Using Quantum ESPRESSO 7.5 and PBEsol, we look for the biaxial strain in the (001) plane at which the calculated strain normal to the plane of LaMnO3 (Pnma) equals 1.17 %, allowing a deviation of 0.10 %. For this task, the runs have been set up at -1.6, -0.8, +0.8 and +1.6 % and at no other settings.

We begin with a run at +0.8 %, which gives -0.61 %. Since the value is too low and a crystal that is stretched in a plane usually gets thinner across it, there is no need to test settings on the other side. The next run, at -1.6 %, produces 1.20 %. This lies within the tolerance of the target, so the search ends here. Interpolated between the runs, the setting for exactly 1.17 % comes out at around -1.560 %.